We search 9 crystals that contain gallium for a band gap of 1.31 eV, within 0.07 eV. One candidate is calculated at a time, with PBEsol in the unnamed code. The following table gives the known shortest interatomic distance of the candidates. All values are from earlier calculations.

```
candidate     structure  shortest distance (Å)
InGaZnO4            R3m                  1.914
GaCuSe2    chalcopyrite                  2.381
GaAs           P4_2/mnm                  2.436
Ga2O3              R-3m                  1.876
GaS            P6_3/mmc                  2.315
MnGaGe           P4/nmm                  2.479
GaN         zinc blende                  1.948
NbZn3Ga3           R-3m                  2.694
GaN           rock salt                  2.110
```

The choice follows a trend seen in earlier results for crystals that contain gallium. When the shortest interatomic distance is larger, the band gap is mostly smaller.

Candidate 1 is Ga2O3, with a result of 2.85 eV. Above the target, so we move to a larger shortest interatomic distance. GaS has 2.315 Å and gives 1.29 eV. This is the one that was looked for. The search stops after two runs.